The strain along [0001] under uniaxial stress that brings the band gap of Zr3Si5C8 (P3m1) to 0.80 eV ± 0.01 eV is sought, using PBE in VASP. Permitted settings for the runs are -1, 0, +1 and +2 %. Intermediate values are not available.

Starting at 0 % gives 0.83 eV.

The result exceeds the target. A second run at +2 %, to find the direction, gives 0.77 eV.

A linear estimate from the last two runs puts the target at about +1.0 %. The run at +1 %, the closest setting, gives 0.80 eV.

With this result inside the tolerance, the search ends. It took three runs.